At which thickness of a hydrogen-capped film with (111) faces does the minimum direct gap of Si (diamond) reach 2.421 eV, within 0.010 eV? Calculations with HSEsol in VASP 6.6.1 answer this. Before these calculations, PBEsol relaxes the crystal structures. Each candidate setting must come from this list: 9.4, 12.6, 15.7 and 18.8 Å.

Starting at 9.4 Å, we get 2.517 eV. No setting lies past the first one, and that first run gives a value that is too high. The search therefore turns to the remaining side and tries 15.7 Å, which produces 2.353 eV. The target lies between the results at 9.4 Å and 15.7 Å, so we try 12.6 Å in between. It gives 2.415 eV. The run at 12.6 Å, with 2.415 eV, meets the target of 2.421 eV. The search takes three runs.